Question: which of 14 crystals of three elements has a band gap of 2.9 eV, within 0.2 eV? The band gap is calculated with HSE06@PBE in GPAW 26.7.0, one candidate at a time. All calculations use structures relaxed earlier with r2SCAN. Known beforehand is the mean atomic mass of every candidate:

```
candidate,mean atomic mass (u)
AgSbS2 (C2/c),73.44
MgZnO2 (P-4m2),30.42
LaSO (Cmce),62.32
TaNb3N4 (C2),64.46
AlGa5P6 (C222),46.79
Y3AlN4 (Cm),43.72
CaBe2As2 (P-3m1),41.59
Ga3AlAs4 (Cm),66.98
YOF (P4/nmm),41.30
Y3AlO6 (Cmc2_1),38.97
MgSiN2 (R-3m),20.10
MgZnSe2 (R-3m),61.91
AlGa4As5 (I-4),68.05
SiGe3O8 (C2/m),31.16
```

Earlier results for crystals of three elements show that those with a higher mean atomic mass mostly have a smaller band gap. This guides the choice.

The search starts with MgZnSe2, which gives 1.2 eV.

Too low, so next a crystal with a lower mean atomic mass: AlGa5P6, at 46.79 u. It gives 2.3 eV.

By a straight line through the last two points, the target lies near a mean atomic mass of 38.54 u. Y3AlO6, with 38.97 u, comes closest and gives 6.1 eV.

Drawing a straight line through the last two results gives a mean atomic mass of about 45.56 u. The closest remaining crystal is Y3AlN4, at 43.72 u, with 2.9 eV.

With this result the target 2.9 eV is met, and this crystal is the answer.